At which strain along [010] under uniaxial stress does the transverse strain of Si5Ge3 (Cmm2) come to -0.25 %, within 0.03 %? This is determined from r2SCAN calculations carried out in VASP. Runs can be performed at -1.6, -0.8, +0.8 and +1.6 % and at no other settings.

The search begins at +1.6 %, where the value is -0.31 %. The current value is too low. It is known that a crystal that is stretched in one direction usually shrinks across it. The search therefore moves to +0.8 %, which yields -0.15 %. Neither +0.8 % nor +1.6 % gives a result within the tolerance, although they are neighbouring settings and the target, -0.25 %, lies between their results. The closest result is -0.31 %, for +1.6 %. A linear estimate places the target at about +1.30 %.